**Matching a target volume per atom within a set of crystals of space group P-3m1 that contain tin**

To find a crystal with a volume per atom of 21.41 Å³ (tolerance 0.50 Å³) among 14 crystals of space group P-3m1 that contain tin, we calculated candidates individually with PBE in VASP 6.6.1. The table below lists the known mean atomic mass of each candidate.

| candidate | mean atomic mass (u) |
|---|---|
| CdAuSn2 | 136.7 |
| Ni3CuAu2Sn6 | 112.2 |
| Hf2SnO6 | 63.5 |
| GaCu6Sn | 71.2 |
| Sr2MnSnO6 | 44.5 |
| NiCuSn2 | 89.9 |
| LiZnSn2 | 77.4 |
| Sn2PbTe2Se | 129.8 |
| Rb2SnF6 | 44.8 |
| Li2CoSn | 47.9 |
| TaSn | 149.8 |
| Ba3Zr2SnO9 | 57.1 |
| CuAu2Pd3Sn6 | 124.1 |
| Mn2Pd3Sn | 91.3 |

Guided by earlier results for crystals of space group P-3m1 that contain tin, candidates were chosen on the basis that a higher mean atomic mass mostly goes with a larger volume per atom among them.

For TaSn, the first candidate, the calculated volume per atom is 24.78 Å³.

Being too high, the value calls for a lower mean atomic mass. For Sn2PbTe2Se, with 129.8 u, the result is 31.90 Å³.

For Sn2PbTe2Se, the value departs from the target despite the rule of thumb, showing that the mean atomic mass is not all that matters. We proceeded with the search. With the value above the target, we turned to Hf2SnO6, whose mean atomic mass is lower at 63.5 u, giving 11.06 Å³.

Following the linear estimate of about 96.4 u for the mean atomic mass, the next candidate was Mn2Pd3Sn (91.3 u), which yields 16.13 Å³.

From the last two results, a straight line meets the target at a mean atomic mass of roughly 120.3 u. Among those left, CuAu2Pd3Sn6 is nearest with 124.1 u, and its result is 21.38 Å³.

The search among crystals stopped here, with the sought crystal identified after five runs.